### Screening crystals that contain oxygen for a specified band gap

The question is which of 12 crystals that contain oxygen reaches a band gap of 0.621 eV to within 0.100 eV. Candidates are calculated one after another with PBE+D3 in SIESTA.

The mean atomic mass of each candidate is already known and is listed below.

| candidate | mean atomic mass (u) |
|---|---|
| MgZnO2 (P4/mmm) | 30 |
| LiBiO3 (R-3c) | 53 |
| Cd4SiSnO8 (P2/m) | 52 |
| BaSrO4 (P4/mmm) | 48 |
| Ba2H3NO6 (P-62m) | 32 |
| LaGaO3 (R-3c) | 51 |
| Li4Cd2SiGeO8 (C2) | 30 |
| MgZnSi2O6 (R3) | 24 |
| AlGaO3 (R-3) | 29 |
| MgZn2CdSi2O8 (C2/m) | 32 |
| Li4Se6CO (P31m) | 44 |
| InCuO2 (R-3m) | 53 |

The choice is guided by earlier results for crystals that contain oxygen: in most of them, a higher mean atomic mass is accompanied by a smaller band gap.

The search starts with BaSrO4, which gives 2.659 eV. Too high. Moving to a higher mean atomic mass, the search takes LiBiO3, whose mean atomic mass is 53 u, and obtains 0.325 eV. On a linear estimate the target corresponds to a mean atomic mass of about 52 u. Among those left, Cd4SiSnO8 lies closest with 52 u. Its result is 0.559 eV. This crystal meets the target of 0.621 eV, which concludes the search after three runs.